For WMoTeS3 (P3m1), the biaxial strain in the (0001) plane is sought that gives a density of 7.75 g/cm³ to within 0.03 g/cm³. Each setting is evaluated with MACE-MPA-0+D3(BJ) in MACE. Calculations are available only at -4.5, -3, -1.5 and 0 %, so the question can be answered only for these settings.

At 0 %, the initial calculation yields 7.26 g/cm³. As the result is too low and stretching a crystal usually lowers its density, the search moves to -1.5 %. That run gives 7.42 g/cm³. A linear estimate based on the last two results gives about -4.6 %. At -4.5 %, the nearest available setting, the value is 7.76 g/cm³. Since the target of 7.75 g/cm³ is met within the tolerance, the search stops here.